# Choosing from crystals of space group P4/mmm that contain oxygen by density

The target is a density of 8.9 g/cm³, within 0.1 g/cm³, among 10 crystals of space group P4/mmm that contain oxygen. Each candidate's density is calculated in turn with PET-OMAD-S in UPET 0.3.1. For every candidate, the mean atomic mass is known in advance:

```
candidate   mean atomic mass (u)
MgHfAl2O6                     35
SrAl2PbO6                     44
Sr3ZrTi2O9                    40
CsNb2TlO7                     58
BaCaZr2O6                     46
SrCaO2                        40
W3MoO12                       52
Sr2HfNbO6                     54
NbSnPb2O6                     72
CrReO6                        42
```

In earlier results for crystals of space group P4/mmm that contain oxygen, the density was mostly higher where the mean atomic mass was higher. I took this as the guide for the search.

I started with BaCaZr2O6. Its density comes out as 5.3 g/cm³. That is too low, so the next candidate has a higher mean atomic mass: NbSnPb2O6, at 72 u. It gives 8.9 g/cm³. This crystal is the one being sought, so the search ends after two runs.